# Effect of thickness of a film with (11-20) faces on the band gap of AlGaSbP (P3m1), with a target value in view

Question: what thickness of a film with (11-20) faces gives AlGaSbP (P3m1) a band gap of 0.40 eV, within 0.06 eV? The runs below use PBEsol as implemented in Quantum ESPRESSO. I can run calculations only at the following settings: 4.1, 8.2, 12.3 and 16.4 Å.

At 12.3 Å, the result is 0.68 eV. This is too high. A single run does not tell me the direction, so I add a run at 16.4 Å and get 0.38 eV. This meets the target within the tolerance, which ends the search after two runs.